## Finding the share of Ba replaced by Sr at which Ba3Nb2O8 (R-3m) reaches a target band gap

The aim here is to find the share of Ba replaced by Sr at which the band gap of Ba3Nb2O8 (R-3m) equals 4.38 eV to within 0.02 eV. The calculations use PBEsol as implemented in VASP 6.6.1. Calculations are available only at 0, 33.3, 66.7 and 100 %.

Beginning at 0 %, the calculation returns 4.55 eV.

A value that is too high at the extreme setting of the range leaves only one direction open. The search continued with 66.7 % and obtained 4.27 eV.

From a linear estimate through the last two points, the target lies at about 40 %. The next run therefore uses 33.3 % and gives 4.38 eV.

This meets the target 4.38 eV within the tolerance, and no further run is needed.